**Finding the biaxial strain in the (0001) plane that gives NaTiBrN (R3m) a chosen maximum atomic spin moment**

The biaxial strain in the (0001) plane is varied until the maximum atomic spin moment of NaTiBrN (R3m), calculated with PBEsol in FLEUR, lies within 0.004 μB of 0.695 μB. The choice is limited to -1.5, 0, +1.5 and +3 %, since runs are possible only there.

At +3 %, the first run gives 0.704 μB. At the first setting, which lies at one end of those available, the value is too high. It follows that the next candidate is 0 %. This run gives 0.659 μB. Between 0 % and +3 % the target must be crossed, so +1.5 % comes next. It gives 0.693 μB. This is within the tolerance, so the search ends after three runs. Between the runs, exactly 0.695 μB corresponds to about +1.77 %.